The objective was a mean nearest-neighbour distance of 2.449 Å (tolerance 0.003 Å) for TiVMnFe (P4mm), adjusted through the pressure. Runs were done in VASP 6.6.1 with PBEsol. Runs were possible only at 0, 2.5, 5 and 10 GPa.

The first run, at 5 GPa, gave 2.454 Å. Because pressure usually brings the atoms closer together, and because the value so far was too high, the search continued with 10 GPa. This run gave 2.439 Å. Between the neighbouring settings 5 GPa and 10 GPa the result crossed 2.449 Å, but no available setting came within the tolerance. The best result was 2.454 Å, from 5 GPa. A linear estimate placed the crossing near 6.7 GPa.